The task is to pick, from 10 crystals of space group P4/mmm, a crystal whose Fermi velocity is 7.74 ×10⁵ m/s, give or take 0.30 ×10⁵ m/s. Each candidate is calculated in turn with PBE, using VASP. The following table gives one value per candidate: its mean nearest-neighbour distance, as found in earlier calculations.

```
candidate,mean nearest-neighbour distance (Å)
InCuAu2,2.89
Zn2PdPt,2.67
In2NiSn,2.86
LiAlAg2,2.75
AlGaCo2,2.48
PtW,2.74
NiHg,2.73
AlCo2W,2.55
ZrTaAl2,2.94
HfAlC2,2.24
```

Earlier results for crystals of space group P4/mmm show that those with a larger mean nearest-neighbour distance mostly have a higher Fermi velocity as well. We can use this to guide our choice among the candidates. We start with LiAlAg2, whose Fermi velocity comes out as 12.13 ×10⁵ m/s. Since the value exceeds the target, the next candidate should have a smaller mean nearest-neighbour distance. The calculation for AlGaCo2, whose mean nearest-neighbour distance is 2.48 Å, gives 2.54 ×10⁵ m/s. The last two results define a straight line, and that line meets the target at a mean nearest-neighbour distance of about 2.63 Å. Of the remaining candidates, Zn2PdPt, with 2.67 Å, is the best match. It gives 7.78 ×10⁵ m/s. That is within the tolerance, which means we have found the crystal we wanted.